### Selecting from crystals of three elements by Young's modulus

The question is which of 9 crystals of three elements reaches a Young's modulus of 245 GPa, within 8 GPa. We answer it by calculating one candidate after the other with SevenNet-l3i5 in SevenNet. The mean nearest-neighbour distance of each candidate is known from earlier calculations and is listed below.

| candidate | mean nearest-neighbour distance (Å) |
|---|---|
| InNi3Sn2 (P6/mmm) | 2.63 |
| Mg2AgAu (P4/mmm) | 2.88 |
| HfSi4C5 (I-4) | 1.91 |
| NbSiO4 (Cmmm) | 1.84 |
| Cd4TeSe3 (P3m1) | 2.71 |
| Ni2SiGe (P2_1/m) | 2.32 |
| GaRu6Sn (P-6m2) | 2.73 |
| Hf3VO8 (C2/m) | 2.02 |
| In3CuAu2 (P-3m1) | 2.74 |

Among crystals of three elements, a larger mean nearest-neighbour distance has mostly gone together with a lower Young's modulus in earlier results, and this guides our choice. Starting with Ni2SiGe, we obtain 125 GPa. Since we are below the target, we choose a crystal with a smaller mean nearest-neighbour distance. NbSiO4, at 1.84 Å, gives 323 GPa. The last two results, joined by a straight line, reach the target at a mean nearest-neighbour distance of roughly 2.03 Å. Hf3VO8, with 2.02 Å, is the nearest candidate left, and its result is 227 GPa. Joining the last two results by a straight line, we expect the target at a mean nearest-neighbour distance near 1.99 Å. The closest remaining candidate is HfSi4C5 (1.91 Å), which gives 236 GPa. The search stops here without finding the crystal. The rule we followed, together with what we have computed, points to a mean nearest-neighbour distance between 1.84 Å and 1.91 Å, but no candidate left to try has a value there. Of the crystals examined, HfSi4C5 came nearest, with 236 GPa.